# Finding a crystal with a set Young's modulus among crystals that contain germanium

Which of 9 crystals that contain germanium has a Young's modulus of 109.3 GPa, to within 5.0 GPa? We calculate the Young's modulus with PET-OMAD-S in UPET, one candidate at a time.

For each candidate, the table lists the volume per atom from earlier calculations.

```
candidate      structure  volume per atom (Å³)
ZrHfSiGe              Pm                  17.6
HfSi5Ge5C             Cm                  20.0
Ni4Si5Ge3          P-43m                  13.8
GePb2C2              R3m                  18.4
Ge11Pb3              R3m                  26.5
Si3Ge2Sn2Pb         Fmm2                  26.2
Si7GeC8               Pm                  10.5
Ba3Al3Si2GeH3         R3                  20.5
Si2Ge4SnPb            Cm                  25.2
```

A useful guide comes from earlier results for crystals that contain germanium. Those with a larger volume per atom mostly have a lower Young's modulus, so we pick candidates with this in mind.

The search opens with Ge11Pb3. Its Young's modulus is 57.9 GPa.

We fall short of the target, so the next candidate is Si2Ge4SnPb, with a smaller volume per atom of 25.2 Å³. Its result is 73.9 GPa.

Joining the last two results by a straight line, we expect the target at a volume per atom near 22.3 Å³. The closest remaining candidate is Ba3Al3Si2GeH3 (20.5 Å³), which gives 87.5 GPa.

A straight line through the last two results puts the target at a volume per atom of about 13.0 Å³. Among the crystals left, Ni4Si5Ge3 comes nearest, with 13.8 Å³, and it gives 108.1 GPa.

This value is within the tolerance, so this crystal is the one we wanted.